### Searching over the pressure for a target volume per atom in TaC (P3m1)

The task is to find the pressure at which TaC (P3m1) has a volume per atom of 13.51 Å³, allowing a deviation of 0.02 Å³. To do so, we perform calculations with PET-MAD-S 1.6 in UPET. The calculations can be carried out only at the following settings: 0, 2, 4, 6 and 8 GPa.

The first run, at 0 GPa, gives 13.97 Å³.

The value so far is too high. We know that pressure lowers the volume per atom, so the next setting to try is 4 GPa. It gives 13.74 Å³.

The last two runs define a straight line, which crosses the target at approximately 8.0 GPa. At the nearest available setting, 8 GPa, we obtain 13.52 Å³.

The result meets the target of 13.51 Å³ within the tolerance, and no further runs are needed.